### Selecting from crystals that contain aluminium by minimum direct gap

The question is which of 9 crystals that contain aluminium has a minimum direct gap of 0.98 eV within 0.10 eV. To answer it, we calculate the minimum direct gap with revTPSS in VASP 6.6.1, taking the candidates one by one. The crystal structures used here had been relaxed beforehand with PBE.

The mean atomic mass of each candidate is known beforehand and is listed below.

```
candidate                  mean atomic mass (u)
LaAlO3 (cubic perovskite)                 42.78
YAlGa2N4 (Pm)                             38.92
Sc3AlInN5 (R3m)                           34.67
AlGaIn2O6 (R3)                            42.23
Al5AsP4 (I-4)                             33.37
Al2GaBN4 (P3m1)                           23.82
AlFe2BiO6 (R3)                            44.36
Al4Sb3P (P-43m)                           63.02
Li2Al2SiGe3O12 (P1)                       25.29
```

For crystals that contain aluminium, earlier results suggest that the mean atomic mass and the minimum direct gap tend to move in opposite directions: a higher mean atomic mass mostly comes with a smaller minimum direct gap. This helps us choose among the candidates. For the first candidate, Al5AsP4, the minimum direct gap comes to 1.97 eV. This is too high, so a crystal with a higher mean atomic mass is chosen next: AlFe2BiO6, with a mean atomic mass of 44.36 u. It gives 0.91 eV. This crystal thus meets the target of 0.98 eV within the tolerance, and the search is complete after two runs.